The task is to find, among 11 crystals that contain magnesium, one whose longitudinal speed of sound equals 6.57 km/s to within 0.10 km/s. Candidates are calculated one after another with rigid-ion Morse, using LAMMPS. Previous calculations have established the volume per atom of all the candidates, which are summarised in the table below.

```
candidate              volume per atom (Å³)
Mg5Zn2O7 (R-3m)                        9.39
MgZnGeO4 (I2_12_12_1)                 12.20
Mg3Al2O6 (R3m)                        10.47
MgSc2O4 (R3m)                         12.53
Mg4NiO5 (C2/m)                         9.46
MgScZnAl3O8 (R3m)                     10.05
MgZn3Ge4O12 (C2)                      12.91
MgZnGeO4 (Imma)                       10.35
Mg2TiGeO6 (R3)                        10.24
MgSnO3 (R-3)                          11.45
Mg3ZnSi2O8 (Pmc2_1)                   10.48
```

For crystals that contain magnesium, earlier work suggests a general tendency: where the volume per atom is larger, the longitudinal speed of sound is mostly lower. The search makes use of this.

The first candidate is Mg2TiGeO6, whose longitudinal speed of sound comes out as 8.19 km/s. Too high, then. Moving to a larger volume per atom leads to MgZnGeO4 (I2_12_12_1) (12.20 Å³), for which the calculation returns 6.08 km/s. Linear estimation gives a volume per atom of about 11.74 Å³ for the target. Among the candidates left, MgSnO3 lies nearest at 11.45 Å³, and its result is 6.61 km/s. This is the crystal the search was meant to find, and it took three runs to reach it.